The aim was to find the share of O replaced by S at which the mean nearest-neighbour distance of NbO2 (Cm) came to 2.30 Å, within 0.02 Å. The runs used rVV10 in the unnamed code. Only a fixed set of settings was available for the simulations: 0, 25, 50, 75 and 100 %.

A first calculation at 25 % yielded 2.13 Å. The value was below the target, but one run gave no direction, so the next was made at 50 %, giving 2.21 Å. Drawing a straight line through the two latest results suggested about 78 %. The nearest setting, 75 %, gave 2.29 Å. This matched 2.30 Å closely enough, and the search was complete.